Search for a wanted change in volume per atom among bismuth-doped crystals

The goal is a change in volume per atom of 2.38 %, within 0.20 %, and the candidates are 10 bismuth-doped crystals. Calculations with PBEsol in VASP are done for one candidate at a time. For each candidate, the distance to the site's neighbours has been calculated before. These values are collected in the table below.

| candidate | crystal structure | defect | mean distance to neighbours (Å) |
|---|---|---|---|
| Ta2VO6 | P4_2/mnm | Bi-doped, cell of 36 atoms | 2.27 |
| Ba2SnO4 | I4/mmm | Bi-doped, cell of 35 atoms | 2.20 |
| RbGaSbH | P3m1 | Bi-doped, cell of 36 atoms | 2.75 |
| In2TeC | R3m | Bi-doped, cell of 28 atoms | 2.88 |
| ZrHf3O8 | I-42m | Bi-doped, cell of 24 atoms | 2.20 |
| SnC | P6_3mc | Bi-doped, cell of 32 atoms | 2.31 |
| MgAlInO4 | R3m | Bi-doped, cell of 28 atoms | 2.23 |
| Ti4C3N | Pm-3m | Bi-doped, cell of 32 atoms | 2.29 |
| GePbTeS | R3m | Bi-doped, cell of 28 atoms | 2.79 |
| MgZnSnO4 | Imma | Bi-doped, cell of 28 atoms | 2.22 |

For bismuth-doped crystals, earlier results indicate that the change in volume per atom is mostly smaller where the distance to the site's neighbours is larger. The choice of candidates follows this trend.

A first calculation for Bi-doped SnC gives a change in volume per atom of 1.72 %. Since the value is too low, the next choice is Bi-doped MgZnSnO4, with a smaller distance to the site's neighbours of 2.22 Å. The result is 2.36 %. With this result, the search for a crystal near 2.38 % is complete.